Search for the biaxial strain in the (001) plane at which AlGa2InO6 (Cm) reaches a given band gap

At which biaxial strain in the (001) plane does the band gap of AlGa2InO6 (Cm) reach 2.18 eV, within 0.01 eV? Calculations with PBE in GPAW answer this. Structure relaxation was done separately, with PBEsol. Runs are possible only at 0, +0.5, +1 and +1.5 %.

The first run, at 0 %, gives 2.26 eV.
Result of the first run, at the edge of the range: too high. The search therefore moves to the only side left and runs +1 %, obtaining 2.18 eV.
With this result inside the tolerance, the search for 2.18 eV is complete.